For MgTiB4 (P6/mmm), we look for the share of B replaced by C that brings the density of states near the Fermi level to 0.245 states/eV per atom, within 0.004 states/eV per atom. Each setting is calculated with LDA, using VASP. The calculations are limited to 0, 2.78, 6.25 and 25 %, and no other settings are possible.

The first run, at 6.25 %, gives 0.190 states/eV per atom.

This is too low, and one run does not show which way to go, so a second run is made at 2.78 %. It gives 0.175 states/eV per atom.

From the last two results, a straight line meets the target at roughly 19.0 %. The run at 25 %, the closest available, gives 0.246 states/eV per atom.

With this, the target 0.245 states/eV per atom is met within the tolerance. The search is complete.